A search of crystals of space group P2/m for a given effective hole mass

Among 10 crystals of space group P2/m, one is to be found whose effective hole mass equals 1.32 mₑ within a tolerance of 0.07 mₑ. The candidates are calculated one after another, with PBE in VASP. The following values of the band gap are available from earlier calculations.

```
candidate   band gap (eV)
NaCrTeS4              0.6
Mg5CdO6               2.7
Sc5Al3N8              0.5
Sc2AlGaN4             1.1
ZnCdPb6Se8            0.5
ZrTi3O8               1.9
Mg5ZnO6               3.4
Mg5HgO6               1.4
Zr3GeO8               2.3
SiGe3O8               1.9
```

The selection is guided by earlier results for crystals of space group P2/m, in which a larger band gap mostly accompanies a larger effective hole mass.

1. For Mg5CdO6, taken first, the effective hole mass comes out as 1.12 mₑ.
2. This is too low, so a crystal with a larger band gap is taken next: Mg5ZnO6, whose band gap is 3.4 eV. It gives 1.25 mₑ.

Since the target of 1.32 mₑ is met within the tolerance, this crystal is taken as the answer.